## Matching a desired bulk modulus within crystals of three elements

Among 11 crystals of three elements, we look for one with a bulk modulus of 179 GPa within 8 GPa. The bulk modulus is calculated for one candidate at a time with PET-OMAD-S in UPET 0.3.1.

Earlier calculations provide the volume per atom for every candidate. The following table collects these values.

| candidate | volume per atom (Å³) |
|---|---|
| NbWSi4 (Cmmm) | 13.9 |
| WMo5N6 (P-3m1) | 9.8 |
| Al3GaO6 (Cm) | 9.8 |
| Pt3WSi4 (Pm) | 14.8 |
| Ga4Sb3P (Pmm2) | 26.1 |
| Ta5NbN3 (Cm) | 13.1 |
| NbAl2C3 (Immm) | 10.1 |
| LiBeSb (P4/nmm) | 17.4 |
| Ti4Al3Ga (Cmmm) | 15.6 |
| Sc3GaO (Pm-3m) | 15.9 |
| GeSn2S3 (P-3m1) | 22.0 |

Among crystals of three elements, a larger volume per atom mostly goes with a lower bulk modulus. This is known from earlier results. We use it to choose the next candidate.

For GeSn2S3, the first candidate, the bulk modulus is 63 GPa. The value lies below the target. The next choice is Sc3GaO, with a smaller volume per atom of 15.9 Å³. It gives 107 GPa. This result is too low, so the next candidate should have a smaller volume per atom. It is NbWSi4, with a volume per atom of 13.9 Å³, and gives 187 GPa. The crystal therefore meets the target. No further candidates were examined.